This search goes through 9 point defects in crystals that contain silver looking for a defect formation energy of 2.08 eV (tolerance 0.30 eV). Each candidate is calculated on its own, using PBEsol in Quantum ESPRESSO 7.5. Earlier calculations give the outward shift of the neighbours for all candidates, collected in this table.

<table>
<tr><th>candidate</th><th>crystal structure</th><th>defect</th><th>mean outward shift of neighbours (Å)</th></tr>
<tr><td>Na4Ag4Te2SeS</td><td>I4mm</td><td>Se-on-Ag antisite, cell of 24 atoms</td><td>0.01</td></tr>
<tr><td>Ag3PO4</td><td>P-43n</td><td>P vacancy, cell of 31 atoms</td><td>0.41</td></tr>
<tr><td>NaAgBrCl</td><td>R3m</td><td>Na-on-Ag antisite, cell of 28 atoms</td><td>0.04</td></tr>
<tr><td>Mg6AgAu</td><td>P4/mmm</td><td>Au vacancy, cell of 31 atoms</td><td>0.07</td></tr>
<tr><td>ScAg</td><td>CsCl type</td><td>Sc vacancy, cell of 31 atoms</td><td>0.09</td></tr>
<tr><td>AgAu2</td><td>P-3m1</td><td>Au vacancy, cell of 26 atoms</td><td>−0.05</td></tr>
<tr><td>BaAg5</td><td>P6/mmm</td><td>Ag vacancy (8-fold site), cell of 35 atoms</td><td>0.01</td></tr>
<tr><td>GaAgO2</td><td>R-3m</td><td>Ga vacancy, cell of 27 atoms</td><td>0.19</td></tr>
<tr><td>MgAg</td><td>R-3m</td><td>Ag-on-Mg antisite, cell of 32 atoms</td><td>−0.03</td></tr>
</table>

In earlier results for point defects in crystals that contain silver, those with a larger outward shift of the neighbours mostly showed a higher defect formation energy. So we lean on the outward shift of the neighbours when choosing.

The Ga vacancy in GaAgO2 goes first and gives 7.70 eV. Since the value exceeds the target, the next candidate is the Ag vacancy in BaAg5, whose outward shift of the neighbours is smaller at 0.01 Å. Its result is 0.85 eV. Going by a linear estimate, the target sits at an outward shift of the neighbours of about 0.04 Å. We ran the Na-on-Ag antisite in NaAgBrCl (0.04 Å), the closest left, and got −2.73 eV. The result for the Na-on-Ag antisite in NaAgBrCl goes against the guide, so there is more at play than outward shift of the neighbours. We keep going. With the result too low, the Sc vacancy in ScAg follows, having a larger outward shift of the neighbours of 0.09 Å. It gives 2.16 eV. This is the crystal we were looking for, found after four runs.